## Elastic constant C13 among crystals that contain germanium

For 10 crystals that contain germanium, the elastic constant C13 is calculated successively with MACE-MPA-0 in MACE 0.3.16 until one is found with a value of 59 GPa, within 3 GPa. For each candidate the formation energy is known from prior calculations, as set out below.

| candidate | structure | formation energy (eV/atom) |
|---|---|---|
| Cr2AlGe | P6_3/mmc | 0.1680 |
| Si9Ge | R3m | 0.0046 |
| ZrGeC2 | R3m | 0.3290 |
| MgGeN2 | R3m | -0.4409 |
| Ge4Pb | I-4m2 | 0.1417 |
| NbRh6Ge6 | P6/mmm | -0.3871 |
| ZrNb2GeO8 | I-42m | -2.6077 |
| Si2Ge2SnC | P3m1 | 0.2796 |
| GePbC | P3m1 | 0.8534 |
| SrFePdGe2 | I-4m2 | -0.4792 |

Prior results for crystals that contain germanium suggest that the elastic constant C13 is mostly lower where the formation energy is higher, and the search makes use of this relation.

The search begins with MgGeN2, for which the calculation gives 50 GPa.

This result is too low, so a crystal with a lower formation energy is taken next: SrFePdGe2, whose formation energy is -0.4792 eV/atom. It gives 58 GPa.

This crystal is therefore the one sought, and the search concludes.